This entry searches for the biaxial strain in the (010) plane at which TiVN2 (Pmm2) has a density of 5.809 g/cm³, within 0.020 g/cm³. All runs use r2SCAN in VASP 6.6.1. Runs are available only at -1, 0, +1 and +2 %.

Starting at 0 % gives 5.757 g/cm³.

Current value: too low. It is known that stretching a crystal usually lowers its density. That points to −1 %, which gives 5.842 g/cm³.

The search ends without a match. −1 % and 0 % are neighbours, and 5.809 g/cm³ falls between their results. Neither is close enough. Closest: −1 % at 5.842 g/cm³. Linear interpolation puts the target near −0.6 %.